**Searching crystals that contain iron for a chosen maximum atomic spin moment**

Among 13 crystals that contain iron, we look for one with a maximum atomic spin moment of 2.91 μB, within 0.06 μB. The maximum atomic spin moment is calculated with PBE using VASP, for one candidate after another.

For each candidate, the density of states near the Fermi level is known from earlier calculations:

| candidate | structure | DOS within 0.2 eV of the Fermi level (states/eV per atom) |
|---|---|---|
| FeCu2 | fluorite | 0.853 |
| FeNiPdRh | Pmmm | 0.771 |
| Mn3Fe2 | I4/mmm | 1.229 |
| LaMnFe | Imma | 1.137 |
| MnFeNi3Pd3 | P-4m2 | 0.686 |
| Fe5Pt2Ru | Cmmm | 1.363 |
| Fe2Co7Pd | P3m1 | 1.057 |
| FeCuRe2 | Pmm2 | 0.760 |
| MnFeNi4Pt2 | C2/m | 0.734 |
| Ga2FeSe4 | I-42m | 0.280 |
| Fe7Co | P2/m | 0.792 |
| KFeSeS | Cc | 0.502 |
| La2ScFeO6 | P-6m2 | 0.279 |

Earlier results for crystals that contain iron show that those with a higher density of states near the Fermi level mostly have a smaller maximum atomic spin moment, and this guides the choice of candidates.

1. Our first choice is FeCuRe2, and its maximum atomic spin moment turns out to be 1.67 μB.
2. That is too low, so the next candidate should have a lower density of states near the Fermi level: La2ScFeO6, at 0.279 states/eV per atom. It gives 3.52 μB.
3. A straight line through the last two results puts the target at a density of states near the Fermi level of about 0.438 states/eV per atom. Of the remaining candidates, KFeSeS comes nearest, with 0.502 states/eV per atom, and gives 2.20 μB.
4. A linear estimate from the two most recent results suggests a density of states near the Fermi level of roughly 0.382 states/eV per atom. The closest candidate left is Ga2FeSe4, at 0.280 states/eV per atom, which yields 3.23 μB.

After four runs, it is worth taking stock. The rule behind the search, together with the values computed so far, places the wanted density of states near the Fermi level between 0.280 states/eV per atom and 0.502 states/eV per atom. None of the candidates left to try has a value in that interval, so the search stops at this point. Of the crystals computed, Ga2FeSe4 came closest, at 3.23 μB.